### Selection of a crystal with a required minimum direct gap from crystals of three elements

The question addressed here is which of 14 crystals of three elements reaches a minimum direct gap of 4.925 eV, with a tolerance of 0.200 eV. It is answered by calculating the minimum direct gap with WC in FLEUR, candidate by candidate. The calculations start from structures that had already been relaxed at the PBEsol level.

For all candidates, the mean atomic mass is available in advance, as shown below.

```
candidate                  mean atomic mass (u)
Li3ICl2 (I4/mmm)                          36.44
LaH2F (P6/mmm)                            39.98
Pb5Se2S3 (R-3m)                          129.01
GeSnO3 (cubic perovskite)                 47.87
GaAlAs2 (P3m1)                            61.64
CaMgGe (half-Heusler)                     45.67
TiSnC2 (P-4m2)                            47.65
WTeO6 (P4/mmm)                            50.93
ZnCdTe2 (P3m1)                           108.25
HfSnO4 (Cmmm)                             60.20
HfSi4C5 (I-4m2)                           35.09
AlB2N3 (P3m1)                             15.10
Al2BiSb (R3m)                             96.18
PbTiO3 (Amm2)                             60.61
```

In earlier results for crystals of three elements, those with a higher mean atomic mass have, for the most part, a smaller minimum direct gap. The selection of candidates takes this into account. The first candidate is HfSi4C5, whose minimum direct gap comes out as 0.573 eV. This lies below the target. With its lower mean atomic mass of 15.10 u, AlB2N3 is calculated next and gives 4.752 eV. The result is within the tolerance, and the search ends with this crystal.